Matching a required volume per atom within crystals that contain lead

We search 9 crystals that contain lead for a volume per atom of 12.62 Å³ within 0.70 Å³, running RPBE in Quantum ESPRESSO 7.5 on one candidate after another. The following table gives the mean atomic mass of every candidate.

```
candidate                  mean atomic mass (u)
CdPtPb (P-43m)                            171.6
HfTiPb2O6 (P4/mmm)                         73.7
CdPtPb (half-Heusler)                     171.6
ZrTiPb2O6 (P4/mmm)                         64.9
TiSnPb2O6 (P4/mmm)                         67.7
CdPbTeSe (R3m)                            131.5
SrTi2PbO6 (Fm-3m)                          48.7
SnPbTeSe (P4/mmm)                         133.1
PbTiO3 (cubic perovskite)                  60.6
```

Earlier results for crystals that contain lead show that a higher mean atomic mass mostly goes with a larger volume per atom. This guides the choice of the next candidate.

The search begins with TiSnPb2O6. Its volume per atom comes out at 13.58 Å³.

The result exceeds the target. We move to a lower mean atomic mass and take PbTiO3 (60.6 u), which yields 12.77 Å³.

With 12.77 Å³, PbTiO3 satisfies the target of 12.62 Å³. We stop after two runs.